Tuning the lattice parameter b of TiNbAl6 (Cmmm) by share of Al replaced by Sn

For TiNbAl6 (Cmmm), which share of Al replaced by Sn gives a lattice parameter b of 8.5641 Å, within 0.0030 Å? Each run is a CHGNet 0.3.0 calculation in the chgnet package. Runs can be made only at 0, 2.78, 4.17 and 16.67 %. Settings in between cannot be run.

The first run is at 4.17 %. It gives 8.5387 Å. Too low. A single run cannot tell which way to go. The next run is at 0 %: 8.5875 Å. The last two runs define a straight line. It hits the target near 2.0 %. The run at 2.78 %, the nearest setting, gives 8.5644 Å. The target was 8.5641 Å. This result is within the tolerance, so the search ends.